### Reaching a set in-plane stress in Ga2TeSe (R3m) by changing the biaxial strain in the (0001) plane

Target: an in-plane stress of -0.8 GPa for Ga2TeSe (R3m), with a tolerance of 0.2 GPa. We vary the biaxial strain in the (0001) plane and calculate each case with SevenNet-0+D3(BJ) in SevenNet. The available runs are at -2, -1, +1 and +2 % only.

The first calculation is at +1 %, and it gives 0.7 GPa.

The value so far is too high. Since more stretching needs more tensile stress, the next setting to try is -1 %, and it gives -0.8 GPa.

That lands within the tolerance around the target -0.8 GPa, and we stop.